**Search among crystals that contain tin for a target minimum direct gap**

The minimum direct gap of 9 crystals that contain tin is calculated one candidate at a time, with HSE06@PBE in GPAW, until one reaches 2.49 eV within 0.05 eV. Structures were relaxed beforehand with PBEsol.

Known mean atomic mass of the candidates:

| candidate | mean atomic mass (u) |
|---|---|
| Sn2SeS (Pmn2_1) | 87 |
| WSnO4 (Pnna) | 61 |
| CdSnS2 (P3m1) | 74 |
| ZnBeGeSnP4 (I-4) | 49 |
| Cd4SiSnO8 (I-4) | 52 |
| SnPI (Cm) | 92 |
| SnF2 (P4_12_12) | 52 |
| HfSnS4 (Pmmn) | 71 |
| Cs2SnPbCl6 (P4/mmm) | 80 |

For crystals that contain tin, earlier results link a higher mean atomic mass to a smaller minimum direct gap in most cases. The choice follows this rule. First candidate: CdSnS2. Its minimum direct gap comes out as 1.77 eV. The value falls short of the target, so the next candidate has a lower mean atomic mass. WSnO4, at 61 u, gives 1.93 eV. The value lies below the target, so Cd4SiSnO8 is chosen for its lower mean atomic mass, 52 u. It yields 2.47 eV. This is within the tolerance, and the search stops at this crystal after three runs.